Among 10 crystals of three elements, a crystal with a maximum zone-centre phonon frequency without LO shift of 592 cm⁻¹, within 20 cm⁻¹, was sought. Candidates were calculated one after another with PBEsol in GPAW. Values of the bulk modulus, taken from earlier calculations, were available for all candidates and are listed below.

| candidate | structure | bulk modulus (GPa) |
|---|---|---|
| NaLiS2 | C2/m | 30.6 |
| Cd2TeS | P3m1 | 49.1 |
| Ge5Te4S | Cm | 44.9 |
| HgCdSe2 | P3m1 | 51.8 |
| SrPbO3 | cubic perovskite | 124.0 |
| TaNb3C4 | Pm-3m | 328.5 |
| Cs5Br4Cl | I4/m | 13.0 |
| Tl4SnS4 | P-43m | 29.5 |
| AlNiRu | P3m1 | 212.9 |
| Mg3HgS4 | P-4m2 | 58.4 |

In earlier results for crystals of three elements, those with a higher bulk modulus had mostly shown a higher maximum zone-centre phonon frequency without LO shift. The candidates were selected on this basis.

The first candidate, Tl4SnS4, gave a maximum zone-centre phonon frequency without LO shift of 323 cm⁻¹. This was too low, so a crystal with a higher bulk modulus came next: AlNiRu, with 212.9 GPa. It gave 375 cm⁻¹. The value lay below the target. TaNb3C4, with a higher bulk modulus of 328.5 GPa, was calculated next and gave 605 cm⁻¹. The result matched the target of 592 cm⁻¹ within the tolerance, so this crystal was the one sought.